Using vdW-DF in SIESTA 5.4.2, we calculate the effective electron mass of 9 crystals that contain sulfur one at a time until one reaches 0.10 mₑ, within 0.02 mₑ. Each candidate's band gap is known from earlier calculations. These values are shown below.

```
candidate  structure  band gap (eV)
ZnCdSeS         P3m1            0.8
Li4GeS3O      Cmc2_1            1.6
Zr3HfS8        P-4m2            0.9
Li4GeS4         Cmcm            1.8
HgS           P3_221            0.7
MgCdSeS         P3m1            1.2
KPH2SO3           Cm            4.5
Li8Ge2SO7         Pm            2.6
LaAuS2          Pnnm            1.9
```

Earlier results give a useful pointer here: among crystals that contain sulfur, those with a larger band gap tend, in most cases, to have a larger effective electron mass as well.

1. For LaAuS2, the first candidate, the calculated effective electron mass is 0.48 mₑ.
2. As the value is too high, the next candidate should have a smaller band gap. For ZnCdSeS, with 0.8 eV, the calculation gives 0.10 mₑ.

This crystal is therefore the one being looked for, and the search stops.